# Search over pressure for a chosen band gap of Ta3VO10 (Pm)

This search looks for the pressure at which the band gap of Ta3VO10 (Pm) hits 1.24 eV to within 0.01 eV, using WC as implemented in SIESTA 5.4.2. Calculations can be done at 0, 3, 6 and 9 GPa, and at no other setting.

A first calculation at 0 GPa yields 1.05 eV. With the first run at an end of the range and its value too low, there is just one side left to search. Next in line is 6 GPa, giving 1.24 eV. This is close enough to the target of 1.24 eV, and the search stops after two runs.